Searching crystals that contain cobalt for a target Debye temperature

Which of 12 crystals that contain cobalt has a Debye temperature of 368 K, within 6 K? Each candidate is calculated in turn. The calculations use EAM in LAMMPS 22 Jul 2025.

The mean nearest-neighbour distance of every candidate is known from earlier calculations. It is listed below.

| candidate | structure | mean nearest-neighbour distance (Å) |
|---|---|---|
| FeCo3Pt2 | P3m1 | 2.528 |
| CoNiPdPt | Pm | 2.602 |
| FeCo6Pt7 | C2/m | 2.612 |
| CoNi12PdPt2 | Fmm2 | 2.487 |
| Fe3Co3Ni2 | P2/c | 2.495 |
| CoCuAg | P3m1 | 2.584 |
| Co3Ni5 | P2/m | 2.489 |
| CoNi3Pd2 | C2 | 2.585 |
| TaCo6Mo | P4/mmm | 2.583 |
| CoCu5 | P4/mmm | 2.535 |
| FeCo3Ni3Pd | P-4m2 | 2.511 |
| Co3Ni4Cu | P2/m | 2.494 |

Earlier results for crystals that contain cobalt show a trend. Those with a larger mean nearest-neighbour distance mostly have a lower Debye temperature. This guides the choice. The rule applies only to crystals that contain cobalt. The search starts with CoNiPdPt. The result is 301 K. That is too low. The next candidate has a smaller mean nearest-neighbour distance. It is CoCu5, with a mean nearest-neighbour distance of 2.535 Å. It gives 355 K. The last two results suggest, on a straight line, a mean nearest-neighbour distance of about 2.519 Å. The nearest candidate still open is FeCo3Ni3Pd (2.511 Å). Its result is 373 K. This is the crystal sought. The search is complete.